We search for the strain along [0001] under uniaxial stress that brings the mean nearest-neighbour distance of MgAlInO4 (R3m) to 1.9297 Å within 0.0010 Å, using PBEsol in VASP. The available runs cover -2.4, -1.2, 0, +1.2 and +2.4 % and no settings in between.

Starting at 0 %, the result is 1.9438 Å. The current result is too high, and stretching a crystal usually moves its atoms apart. The search therefore tries -1.2 % next and obtains 1.9366 Å. The linear estimate from the last two runs puts the target near -2.4 %. We run the closest setting, -2.4 %, and get 1.9297 Å. That result meets the tolerance, and the search ends after three runs.

For reference, the table lists each run described above in order of execution.

\begin{tabular}{lr}
\hline
strain (\%) & mean nearest-neighbour distance (Å) \\
\hline
0 & 1.9438 \\
-1.2 & 1.9366 \\
-2.4 & 1.9297 \\
\hline
\end{tabular}